This section looks for the share of N replaced by P at which the lattice parameter a of BC2N (Pmm2) is 2.5659 Å, within 0.0200 Å. All runs use PBEsol in the unnamed plane-wave code. The accessible settings are limited to 0, 33.3, 66.7 and 100 %, and no intermediate values can be run.

The first run, at 66.7 %, gives 2.7384 Å. Too high so far. With only one run the direction is unknown, so 100 % is tried next and gives 2.8363 Å. Using a straight line through the last two runs, the estimate is about 8 %. The nearest setting, 0 %, yields 2.5233 Å. Since the results at 0 % and 66.7 % bracket the target, 33.3 % is tried next and gives 2.6347 Å. None of the available settings gives a result within the tolerance. The target of 2.5659 Å falls between the results of the neighbouring settings 0 % and 33.3 %. 0 % is the closer of the two, with 2.5233 Å, and a straight line between both results meets the target at about 13 %.

The table below gives every run from this study in the order it was carried out.

| share replaced (%) | a (Å) |
|---|---|
| 66.7 | 2.7384 |
| 100 | 2.8363 |
| 0 | 2.5233 |
| 33.3 | 2.6347 |